This search uses PET-MAD-S 1.6 in UPET to find the strain along [100] under uniaxial stress at which AlGaIn4P6 (Cm) reaches a volume per atom of 23.95 Å³ within 0.02 Å³. The calculations can only be run at the following settings: -3, -1.5, 0, +1.5 and +3 %.

To start, we try 0 %, which gives 23.82 Å³.

The result so far is too low. Since stretching a crystal usually gives it more volume, the next setting should lie on the side that corrects this, so we ran +1.5 %, which gave 23.94 Å³.

This result meets the target within the tolerance, so we stopped the search at this point.